We seek the uniaxial strain along z at which InAs (zinc blende) has a pressure of -1.7 GPa, within 0.1 GPa. The calculations use LDA in the unnamed plane-wave code. Only the following settings can be computed: -3, -2.5, -2, -1, -0.5, +0.5, +1, +1.5, +2, +2.5 and +3 %.

The search begins at -3 %. This gives 1.9 GPa. The value so far is too high. We know that stretching a crystal lowers the pressure in it. The next setting is therefore -2 %. It gives 1.3 GPa. The linear estimate from the last two runs is about +3.00 %. We run the nearest setting, +3 %. The result is -1.7 GPa. The target of -1.7 GPa is met within the tolerance. The search stops here.